# A target Young's modulus among crystals of space group P6mm that contain germanium

Which of 8 crystals of space group P6mm that contain germanium has a Young's modulus of 244.85 GPa? A deviation of up to 3.00 GPa is accepted. The Young's modulus is computed with PET-OMat-S in UPET 0.3.1, for one crystal after another.

Earlier calculations provide the starting data. The table lists the formation energy for each candidate.

```
candidate    formation energy (eV/atom)
VCo6Si3Ge3                        -0.32
YV3Mn3Ge6                         -0.40
HfCo6SiGe5                        -0.33
ZrCo6SiGe5                        -0.36
YTa3Mn3Ge6                        -0.28
ZrCo6Si5Ge                        -0.56
TiCo6Si3Ge3                       -0.41
YHf3Mn3Ge6                        -0.30
```

For crystals of space group P6mm that contain germanium, earlier results show a trend. Where the formation energy is higher, the Young's modulus is mostly lower. The choice of candidates follows this trend.

1. Candidate one is YTa3Mn3Ge6. It yields 197.24 GPa.
2. This result is too low. The next candidate therefore has a lower formation energy. It is ZrCo6SiGe5, with a formation energy of -0.36 eV/atom. Its result is 246.61 GPa.

This is the crystal the search was looking for. It was found after two runs.